**Finding the shear strain between [0001] and [1-100] at which Si7SnC8 (P3m1) reaches a given band gap**

In this exercise, the shear strain between [0001] and [1-100] is varied until the band gap of Si7SnC8 (P3m1) equals 0.920 eV within 0.006 eV. The values are calculated with PBE using ABINIT. Only the settings 0, +1.5, +3 and +4.5 % may be used for runs. Intermediate values are not accessible.

Starting at +4.5 %, we obtain 0.802 eV. The first run was placed at one end of the range of settings, and its result came out too low. Only settings on one side are left to try, so the search moves to +1.5 %, which gives 0.890 eV. Drawing a straight line through the two most recent points, we expect the target at roughly +0.5 %. The closest setting we can use is 0 %. It gives 0.920 eV. This agrees with the target within the tolerance, and the search concludes.

The following table gathers the runs just described, arranged in the order in which they were performed.

| strain (%) | band gap (eV) |
|---|---|
| 4.5 | 0.802 |
| 1.5 | 0.890 |
| 0 | 0.920 |